Matching a wanted effective electron mass within crystals that contain cadmium

Among 12 crystals that contain cadmium, we are looking for an effective electron mass of 0.115 mₑ, within 0.008 mₑ, calculating one candidate after another with OFR2 in VASP.

Earlier calculations already give the minimum direct gap of each candidate, listed below.

| candidate | minimum direct gap (eV) |
|---|---|
| ScCdPS (R3m) | 2.25 |
| CdSe (wurtzite) | 0.81 |
| GaCd2AgSe4 (I-42m) | 0.59 |
| CdSe (zinc blende) | 0.75 |
| Cd6SeS5 (P3m1) | 0.89 |
| CdPb2SeS2 (P-3m1) | 0.89 |
| Mg2Zn2CdTe5 (I-4m2) | 1.67 |
| AlCd2AgSe4 (I-42m) | 0.98 |
| Mg2Zn2CdSe5 (I-4m2) | 1.67 |
| CdSiP2 (I-42d) | 1.42 |
| InCd2AgSe4 (I-42m) | 0.37 |
| Mg2Zn2CdS5 (I-4m2) | 2.26 |

Previous calculations on crystals that contain cadmium show a pattern: where the minimum direct gap is larger, the effective electron mass is mostly larger as well. This steers our choice.

1. We began with CdSe (wurtzite), whose effective electron mass comes out at 0.079 mₑ.
2. The result is below the target, so the next pick has a larger minimum direct gap. That is Cd6SeS5, with 0.89 eV, and it gives 0.120 mₑ.

With that, we have found the crystal we wanted, and no further candidates need checking.